My aim was a crystal with a band gap of 2.151 eV, within 0.060 eV, chosen from 11 crystals of space group I4/mmm that contain oxygen. I calculated each candidate's band gap in turn with PBEsol in the unnamed code.

Earlier calculations already give the formation energy of each candidate, and I have collected them in the table below.

| candidate | formation energy (eV/atom) |
|---|---|
| Hf2Pb3O7 | -2.2564 |
| CsRbK2Nb4O12 | -2.5141 |
| YBiSbBrO4 | -2.0940 |
| Sr2Zn3As2O2 | -1.3376 |
| SiPb2O4 | -1.7245 |
| Ti2Pb3O7 | -2.1265 |
| Ba2MoO4 | -2.5542 |
| Nb2O5 | -2.5642 |
| Ba4ZrHf2TiO12 | -3.3612 |
| Zr2Pb3O7 | -2.2155 |
| Na2La2Ti3O10 | -3.0930 |

For crystals of space group I4/mmm that contain oxygen, earlier results show a clear tendency: a higher formation energy mostly comes with a smaller band gap. I let this guide the choice.

The first candidate is Ti2Pb3O7, and its band gap comes out as 1.443 eV.

The result is below the target, so I picked Nb2O5, whose formation energy is lower at -2.5642 eV/atom. It gives 1.004 eV.

With Nb2O5, the value went the wrong way despite the rule of thumb. Clearly the formation energy is not the whole story, and the search continues. Since the value is too low, I chose Ba4ZrHf2TiO12, with a formation energy of -3.3612 eV/atom, which is lower. The result is 2.419 eV.

By a straight line through the last two points, the target should lie at a formation energy near -3.2102 eV/atom. I chose Na2La2Ti3O10 (-3.0930 eV/atom) and got 2.135 eV.

With this, the search is over: this crystal is the one I was after.